Here the biaxial strain in the (001) plane is varied until the mean nearest-neighbour distance of Ge2Sn (C2/m) lies within 0.0020 Å of 2.5724 Å. Every run uses PBE+D3 and the program CP2K 2026.2. The settings at which a run can be made are 0, +1, +2 and +3 %, and none besides.

The first run, at 0 %, gives 2.5591 Å.

As the current value is too low and stretching a crystal usually moves its atoms apart, the search moves to +2 %. This gives 2.5846 Å.

A straight line through the last two runs reaches the target at about +1.0 %. The nearest available setting is +1 %, which gives 2.5721 Å.

This lies within the tolerance, so we are finished after three runs.

The table that follows lists each run in turn, in the order in which it was made.

```
strain (%)  mean nearest-neighbour distance (Å)
0                                        2.5591
2                                        2.5846
1                                        2.5721
```